# Finding the biaxial strain in the (001) plane that gives GaCuSe2 (I-42d) the wanted strain normal to the plane

The question addressed here is at which biaxial strain in the (001) plane the strain normal to the plane of GaCuSe2 (I-42d) reaches 1.96 %, within 0.20 %, and calculations with GPAW at the PBEsol level are used to answer it. It should be kept in mind that the available settings are limited to -1.6, -0.8, +0.8 and +1.6 %.

A calculation at −0.8 % provides the starting value of 0.98 %.

The result so far was too low, and since a crystal that is stretched in a plane usually gets thinner across it, the next run used −1.6 %, which gave 1.95 %. The result is therefore close enough to the target, and the search concluded after two runs.